We look among 13 films that contain nitrogen for a band gap of 3.862 eV within 0.100 eV, calculating one candidate after another with PBE in GPAW. The table lists the mean nearest-neighbour distance of every candidate, as known from earlier calculations.

| candidate | crystal structure | film | mean nearest-neighbour distance (Å) |
|---|---|---|---|
| ZrRuN2(11-20) | R-3m | 5.0 Å | 2.13 |
| InAlN2(11-20) | P3m1 | 6.7 Å | 1.92 |
| ZrMoN2(11-20) | P-6m2 | 3.7 Å | 2.04 |
| BN(10-10) | wurtzite | 13.3 Å | 1.52 |
| ZnSiN2(010) | Pna2_1 | 6.3 Å | 1.77 |
| NaGeN(11-20) | P6_3mc | 7.8 Å | 2.09 |
| Hf2TiN3(001) | I4/mmm | 13.5 Å | 2.17 |
| MgGeN2(11-20) | P3m1 | 8.1 Å | 1.88 |
| In2AsN(100) | Pmn2_1 | 7.8 Å | 2.25 |
| Al2PN(11-20) | P3m1 | 3.5 Å | 1.92 |
| YScAlN3(100) | C2/m | 4.8 Å | 2.03 |
| InN(001) | rock salt | 7.1 Å | 2.33 |
| NbNO(110) | I4_1md | 9.7 Å | 1.89 |

For films that contain nitrogen, earlier results link a larger mean nearest-neighbour distance mostly to a smaller band gap. The next candidate is picked accordingly.

First: NaGeN(11-20), giving 0.783 eV. Below the target, so a smaller mean nearest-neighbour distance is needed: BN(10-10), at 1.52 Å, gives 3.857 eV. The answer is BN(10-10), at 3.857 eV, found in two runs.